Among 15 crystals that contain zinc, I searched for a formation energy of -0.754 eV/atom within 0.080 eV/atom, running SevenNet-0 in SevenNet for one candidate at a time. For reference, here is the mean nearest-neighbour distance of every candidate, taken from earlier calculations:

```
candidate    structure  mean nearest-neighbour distance (Å)
ZnCdSi2O6         C2/c                                1.737
MgZn2CdO4        I-42m                                2.027
ZnPt3O6           Cmmm                                2.036
MnZnS2             R3m                                2.371
MgZn3S4         Pmn2_1                                2.372
Zn2PbO4           Cmmm                                2.006
Zn6Te5Se          C2/m                                2.785
Zn2Ag           I4/mcm                                2.625
MgZnGeSe4         C2/m                                2.455
NaZnHCl2          Pmmm                                2.341
Cs3ZnBr5        I4/mcm                                3.014
ZnHgSn2O6           R3                                2.095
ZnTe          wurtzite                                2.677
ScZnAlO4           R3m                                1.948
Mg2Zn3Cd2O7        R3m                                2.022
```

For crystals that contain zinc, previous results show a trend: larger mean nearest-neighbour distance, mostly higher formation energy. The choice of candidates follows it. Starting with Zn2PbO4, the formation energy comes out as -1.173 eV/atom. Below target, so the next candidate has a larger mean nearest-neighbour distance: ZnHgSn2O6 at 2.095 Å. It gives -1.308 eV/atom. For ZnHgSn2O6 the value moved away from the target. The tendency with mean nearest-neighbour distance does not hold here. Since the value is too low, a larger mean nearest-neighbour distance is needed. MnZnS2, with 2.371 Å, gives -0.685 eV/atom. That is close enough to -0.754 eV/atom to be within the tolerance, so this crystal is the one sought.